The aim is to find the pressure at which the volume per atom of RhRu (C2) reaches 12.753 Å³, within 0.030 Å³. Calculations with PET-OMAD-S in UPET 0.3.1 answer this. Calculations could be carried out at 0, 4, 8, 12 and 16 GPa and at no other settings.

The starting point is 0 GPa. It gives 13.373 Å³. The result so far is too high. It is known that pressure lowers the volume per atom. The next run therefore uses 4 GPa. It gives 13.204 Å³. A linear estimate from the last two points puts the target near 14.7 GPa. We run at 16 GPa, the closest setting available. The result is 12.752 Å³. This value meets the target of 12.753 Å³ within the tolerance. The search is complete.